We look for an effective hole mass of 0.48 mₑ, to within 0.07 mₑ, among 12 crystals that contain tin, calculating the candidates one by one with LDA in SIESTA. From earlier calculations, the minimum direct gap of each candidate is already known, and the table below lists these values.

\begin{tabular}{lrr}
\hline
candidate & structure & minimum direct gap (eV) \\
\hline
ZrSnPb2O6 & P4/mmm & 2.3 \\
MgCdSn2O4 & Pm & 1.1 \\
Hf2SiSnO8 & I-4m2 & 3.4 \\
ScSnSe2I & I-4m2 & 0.5 \\
Ba3Ta2SnO9 & P-3m1 & 1.5 \\
ZnSnO3 & R32 & 1.3 \\
Sn4TeSeS2 & Pm & 0.7 \\
SnF4 & C2/c & 2.3 \\
Sn4SeS7 & Pm & 0.9 \\
SnC & P6\_3mc & 1.2 \\
MgCdSn2O6 & R3 & 1.8 \\
MgSn3O4 & P4mm & 1.1 \\
\hline
\end{tabular}

To choose the next candidate, we rely on a trend seen in earlier results for crystals that contain tin: a larger minimum direct gap mostly comes with a larger effective hole mass.

1. Starting with SnF4, we get 1.33 mₑ.
2. The result is above the target, so we pick a crystal with a smaller minimum direct gap. Ba3Ta2SnO9, at 1.5 eV, gives 0.51 mₑ.

This is the crystal we were looking for, and the search ends here.